A screen of films with (11-20) faces by electron affinity

Our aim was to find a candidate among 8 films with (11-20) faces with an electron affinity within 0.04 eV of 3.28 eV. The calculations were done one crystal at a time in VASP with PBEsol. The table below lists the band gap of each candidate, taken from earlier calculations.

<table>
<tr><th>candidate</th><th>crystal structure</th><th>film</th><th>band gap (eV)</th></tr>
<tr><td>ScCuS2(11-20)</td><td>P3m1</td><td>5.6 Å</td><td>0.9</td></tr>
<tr><td>Si3Sn(11-20)</td><td>P3m1</td><td>8.0 Å, H-capped</td><td>1.5</td></tr>
<tr><td>Ga3As2P(11-20)</td><td>P3m1</td><td>9.9 Å</td><td>0.7</td></tr>
<tr><td>MgZnCd3Te5(11-20)</td><td>R3m</td><td>4.5 Å</td><td>2.2</td></tr>
<tr><td>SrMg4PbC2O2(11-20)</td><td>–</td><td>8 Å, Pb at the surface</td><td>0.5</td></tr>
<tr><td>Al3In2AsP4(11-20)</td><td>R3m</td><td>8.0 Å</td><td>1.3</td></tr>
<tr><td>La2SeO2(11-20)</td><td>P-3m1</td><td>4.0 Å</td><td>2.5</td></tr>
<tr><td>BeGeAs2(11-20)</td><td>R3m</td><td>3.8 Å</td><td>0.9</td></tr>
</table>

Among films with (11-20) faces, earlier results show that a smaller electron affinity is mostly found where the band gap is larger. This guided our choice. For ScCuS2(11-20), our first candidate, we get an electron affinity of 4.04 eV. Since this is too high, the next candidate should have a larger band gap. We chose Si3Sn(11-20) (1.5 eV) and got 3.30 eV. So this is the crystal we were looking for.